## Finding the share of Si replaced by Sn that gives Si (diamond) the wanted bulk modulus

The question here is what share of Si replaced by Sn brings the bulk modulus of Si (diamond) to 80.52 GPa, to within 2.00 GPa. Calculations with PET-OMAD-S in UPET 0.3.1 answer it. The runs are limited to the following settings: 0, 12.5, 62.5, 75 and 100 %.

The first calculation, at 62.5 %, gives 51.34 GPa. That's too low, and one run doesn't show which way to go, so the next is at 75 %. It gives 47.24 GPa. That step went the wrong way. Trying 0 % on the other side gives 87.83 GPa. Drawing a straight line through the last two results puts the target near 14 %. I ran the nearest setting, 12.5 %, and got 79.58 GPa. That is within the tolerance, so the search stops here.